## Finding a target refractive index among crystals that contain zirconium

This search goes through 10 crystals that contain zirconium to find one with a refractive index of 2.131 within 0.030. Candidates are calculated one by one using r2SCAN+D3(BJ)-ATM in the unnamed code.

From earlier calculations we already know the band gap of every candidate. The values are collected here:

```
candidate	band gap (eV)
ZrTiO4 (I-4m2)	2.62
Zr2N2O (I4/mmm)	2.05
Zr3TiN4O2 (Amm2)	1.58
BaSrZr2O6 (I-42m)	4.08
BaZrO3 (I4/mcm)	3.76
Zr2SiGeO8 (I-4m2)	5.26
ZrHfO4 (I-4m2)	4.65
Zr2TiZn3N6 (P31m)	2.05
BaZrO3 (cubic perovskite)	3.75
ZrZnN2 (P3m1)	2.48
```

We can use a trend from earlier results here. For crystals that contain zirconium, those with a larger band gap mostly have a lower refractive index. We start with Zr3TiN4O2, which gives 2.413. That is too high, so we move to a crystal with a larger band gap: ZrTiO4, at 2.62 eV. It gives 2.253. Drawing a straight line through the last two points, we expect the target near a band gap of 3.41 eV. We pick BaZrO3 (cubic perovskite) (3.75 eV), the nearest remaining, and get 2.118. This is the one we were looking for, found after three runs.